Suppose we want the formation energy of Al4As3P (Pmm2) to be -0.4561 eV/atom, give or take 0.0100 eV/atom. What share of As replaced by Sb is needed? Calculations with PET-OMAD-S, using UPET, will tell us. You cannot pick any setting you like, though. A run can be carried out at 0, 33.3, 66.7 and 100 % only.

We begin at 33.3 %, which gives -0.3613 eV/atom. That is too high, and a single run cannot tell us which way to go, so we make a second run at 100 %. It gives -0.1982 eV/atom. The result moved away from the target, so we turn round and try 0 %, which gives -0.4626 eV/atom. This is near enough to -0.4561 eV/atom, so we stop after three runs.